Screening crystals that contain nitrogen for a target Young's modulus

Which of 11 crystals that contain nitrogen has a Young's modulus of 460.18 GPa, within 10.00 GPa? To answer this, the Young's modulus of one candidate after another is calculated with PET-MAD-S 1.6 in UPET. For each candidate, the formation energy has been computed before. The following table lists these values.

| candidate | structure | formation energy (eV/atom) |
|---|---|---|
| W4MoN5 | P-6m2 | −0.242 |
| Al3Ga3As2N4 | P3m1 | −0.625 |
| Nb4CN3 | P-3m1 | −1.181 |
| Hf4AlN3 | P6_3/mmc | −1.543 |
| Al5Ga3As4N4 | Cm | −0.287 |
| Zr5CN4 | R-3m | −1.820 |
| Al9GaIn2N12 | P31m | −1.256 |
| HfTi2CN2 | I4/mmm | −1.661 |
| Ge3Sn3N8 | P-6 | 0.051 |
| Ti3V2N5 | Immm | −1.678 |
| Y3Sc4N7 | R-3m | −2.072 |

Among crystals that contain nitrogen, a higher formation energy has mostly gone together with a lower Young's modulus in earlier results, and the search uses this as a guide.

The first calculation, for W4MoN5, yields a Young's modulus of 334.45 GPa. The value is below the target. The next candidate therefore has a lower formation energy: Nb4CN3, at −1.181 eV/atom, gives 454.15 GPa. With a result of 454.15 GPa, Nb4CN3 meets the target of 460.18 GPa. The search took two runs.